Target: a volume per atom of 14.379 Å³ for Pd (fcc), within 0.050 Å³. I vary the share of Pd replaced by Rh and calculate with PBEsol, using VASP. I have no settings other than 0, 25, 50, 75 and 100 % to work with.

At 0 % the result is 14.523 Å³. I started at one end of the available settings and the value was too high. Every remaining setting lies on one side. With 50 % the value is 14.006 Å³. From a straight line through the last two runs: about 14 %. Next run at 25 %, the closest I can use. Result: 14.261 Å³. The search ends without a match. 0 % and 25 % are neighbouring settings whose results bracket 14.379 Å³, yet both miss the tolerance. I keep 25 % as the closest, at 14.261 Å³. Interpolating linearly, 14.379 Å³ would be reached at about 14 %.